**VN (wurtzite): setting the density by changing the biaxial strain in the (0001) plane**

At which biaxial strain in the (0001) plane does the density of VN (wurtzite) reach 4.97 g/cm³, within 0.01 g/cm³? Calculations with PBE in CP2K 2026.2 answer this. Only the values 0, +0.5, +1 and +1.5 % can be sampled in the calculations.

The first run, at 0 %, gives 5.03 g/cm³.

The value so far is too high. We know that stretching a crystal usually lowers its density. The next run therefore used +1 %. It gave 4.97 g/cm³.

The value is within the tolerance. No further runs are needed. The search took two runs.